# Screening crystals of space group Cm for a target mean nearest-neighbour distance

Among 10 crystals of space group Cm, a crystal is sought whose mean nearest-neighbour distance lies within 0.010 Å of 2.625 Å. The mean nearest-neighbour distance is obtained candidate by candidate from LDA calculations in CP2K 2026.2.

For all candidates the mean atomic mass is available in advance. The values are as follows.

| candidate | mean atomic mass (u) |
|---|---|
| Co3Ni3Sn4Te2S2 | 82 |
| Ga5InTe6 | 102 |
| Al2GaInSb4 | 91 |
| HgCdSe2 | 118 |
| Sb6C5O5 | 54 |
| SiTe3S | 89 |
| Ga2In4As3P3 | 76 |
| AlGa3Sb4 | 90 |
| Ge2Sb4Te7Se | 115 |
| Cd4TeSeS2 | 90 |

Within crystals of space group Cm, earlier results suggest that the mean nearest-neighbour distance is mostly larger where the mean atomic mass is higher. The candidates are chosen with this in mind.

The search started from Al2GaInSb4, for which the calculated mean nearest-neighbour distance is 2.648 Å.

The result lies above the target. Accordingly, SiTe3S was selected, whose mean atomic mass of 89 u is lower. Its calculation yielded 2.577 Å.

As the value is too low, the search moved to a higher mean atomic mass, taking AlGa3Sb4 (90 u). The outcome was 2.622 Å.

As this agrees with the target of 2.625 Å, the crystal in question is the one sought, found after three runs.